Which of 10 crystals of space group P-4m2 that contain selenium has a formation energy of −0.31 eV/atom, within 0.02 eV/atom? The formation energy is computed one candidate at a time with HSE06 in VASP. The mean atomic mass is already known for each candidate:

\begin{tabular}{lr}
\hline
candidate & mean atomic mass (u) \\
\hline
AlAgSe2 & 73 \\
Zn3HgSe4 & 89 \\
Zn2SeS & 60 \\
Zn2SeO & 56 \\
MgZn3Se4 & 67 \\
Zn3CdSe4 & 78 \\
Zn2TeSe & 84 \\
Al3CuAs2Se2 & 57 \\
HgPbSe2 & 141 \\
Be4Te3Se & 62 \\
\hline
\end{tabular}

The choice uses a trend from earlier results for crystals of space group P-4m2 that contain selenium: where the mean atomic mass is higher, the formation energy is mostly higher too.

First candidate Zn3CdSe4, result −0.83 eV/atom. As the value fell short of the target, HgPbSe2, whose mean atomic mass is higher at 141 u, was calculated next and gave −0.31 eV/atom. So this one matches −0.31 eV/atom, and the search ends here.